The biaxial strain in the (11-20) plane required for a chosen strain normal to the plane in MoP (WC type)

In this exercise, the biaxial strain in the (11-20) plane is varied until the strain normal to the plane of MoP (WC type) equals 0.7 % within 0.2 %. The values are calculated with r2SCAN using VASP. Only the settings -2, -1, +1 and +2 % may be used for runs. Intermediate values are not accessible.

At +2 %, the initial run gives -1.4 %. We know from physics that a crystal that is stretched in a plane usually gets thinner across it. With the present value too low, the appropriate next setting is -1 %, and the calculation there gives 0.8 %. The result therefore meets the target within the tolerance. In total, two runs were needed.